Which biaxial strain in the (100) plane gives BaCu2O2 (I4_1/amd) the wanted mean nearest-neighbour distance

Runs with CHGNet 0.3.0 in the chgnet package determine at which biaxial strain in the (100) plane the mean nearest-neighbour distance of BaCu2O2 (I4_1/amd) equals 1.96 Å, within 0.01 Å. We can run calculations only at -4.5, -3, -1.5 and 0 %.

The first run, at 0 %, gives 2.02 Å. The value so far is too high. Since stretching a crystal usually moves its atoms apart, the search moves to -3 %, which gives 1.98 Å.

From a linear estimate on the last two points, the target lies at about -4.5 %. The run at the nearest setting, -4.5 %, gives 1.96 Å. With the result inside the tolerance around the target of 1.96 Å, the search finishes after three runs.

The following table collects every run from this report in the order of execution.

| strain (%) | mean nearest-neighbour distance (Å) |
|---|---|
| 0 | 2.02 |
| -3 | 1.98 |
| -4.5 | 1.96 |